## Finding the thickness of a film with (11-20) faces at which Si2GeC (P3m1) reaches a given mean nearest-neighbour distance

The problem is to find the thickness of a film with (11-20) faces at which the mean nearest-neighbour distance of Si2GeC (P3m1) reaches 1.9953 Å, within 0.0005 Å. Calculations with PBEsol in GPAW 26.7.0 are used to answer it. Calculations are available only at the following settings: 5.1, 6.8, 8.5 and 10.3 Å.

We begin at 10.3 Å, which yields 2.0156 Å. The first run was made at the extreme setting, and the value obtained is too high. Only settings on one side remain, so 6.8 Å is taken next. It gives 1.9963 Å. The change was in the right sense but too small. The next run is therefore made further on, at 5.1 Å, and gives 1.9951 Å. This value is close enough to 1.9953 Å, and the search is complete after three runs.